The task is to find the thickness of a film with (110) faces at which the mean nearest-neighbour distance of ZnSe (zinc blende) reaches 2.413 Å, within 0.003 Å. PBEsol calculations in VASP provide the answer. The setup permits calculations at 4, 8, 11.9 and 15.9 Å and at no other settings.

A first calculation at 8 Å returns 2.394 Å. With the value too low and only one run done, we test 4 Å to find the direction. It returns 2.364 Å.

That moves away from the target, so we switch to 15.9 Å on the other side and get 2.414 Å. The result lies within the tolerance, which ends the search after three runs.

The table below gives the full sequence of runs, in the order in which we made them.

```
thickness (Å),mean nearest-neighbour distance (Å)
8,2.394
4,2.364
15.9,2.414
```